Matching a target minimum direct gap within crystals that contain selenium

Aim: find which of 14 crystals that contain selenium has a minimum direct gap of 1.77 eV, within 0.07 eV. The minimum direct gap is calculated with HSE06@PBE in GPAW 26.7.0, one candidate at a time. The structures used here come from a relaxation with PBE. That step came first.

For every candidate, the mean atomic mass is known in advance. It is listed below.

```
candidate             mean atomic mass (u)
SrSe (rock salt)                     83.30
CdPbTeSe (Pmm2)                     131.55
ZrCdSeC (P3m1)                       73.65
Mg2Cd2HgSe5 (P3m1)                   86.89
Cd3TeSe2 (Imm2)                     103.80
Pb3Te2Se (P-3m1)                    159.30
Zn2Cd2TeSe3 (Pmm2)                   90.01
AlH3Se3 (P2_12_12_1)                 38.13
GeSnSb4Se8 (Cm)                      93.58
BiSeCl (Pnma)                       107.80
Mg3PbTe2Se2 (Pm)                     86.66
Zn3CdSe4 (Pmm2)                      78.05
Y2Se2S (P-6m2)                       73.56
GaAuGeSe4 (I-4)                      93.60
```

Earlier results for crystals that contain selenium show a trend. Those with a higher mean atomic mass mostly have a smaller minimum direct gap. This guides the choice of candidates.

1. GeSnSb4Se8 is calculated first. The minimum direct gap is 0.51 eV.
2. This is too low. The next choice is AlH3Se3, whose mean atomic mass is lower, at 38.13 u. It gives 2.50 eV.
3. The result is too high. Next is a crystal with a higher mean atomic mass: Y2Se2S, with 73.56 u. It gives 2.63 eV.
4. The result for Y2Se2S moved away from the target. This goes against the rule of thumb. So the mean atomic mass is not all that counts. The search goes on. Since the value exceeds the target, we pick Mg2Cd2HgSe5, with a higher mean atomic mass of 86.89 u. Its result is 0.99 eV.
5. A straight line through the last two results puts the target at a mean atomic mass of about 80.55 u. Closest among those left is Zn3CdSe4 (78.05 u), which gives 1.77 eV.

It meets the target of 1.77 eV within the tolerance. The search stops after five runs.